## Finding the strain along [010] under uniaxial stress that gives GaInAsN (Pm) the wanted transverse strain

Which strain along [010] under uniaxial stress gives GaInAsN (Pm) a transverse strain of -0.13 %, within 0.03 %? Calculations with PET-OMat-S in UPET will tell us. Here the choice is fixed in advance: a run is possible at -1, -0.5, +0.5 and +1 % and at no other setting.

At -1 %, the first calculation comes out at 0.25 %.

Here is the reasoning. The value is too high, and a crystal that is stretched in one direction usually shrinks across it. Following that, we pick -0.5 % and get 0.12 %.

A linear estimate from the last two runs points to about +0.46 %. Taking the nearest available setting, +0.5 %, we get -0.14 %.

So we are within the tolerance of the target and can stop here.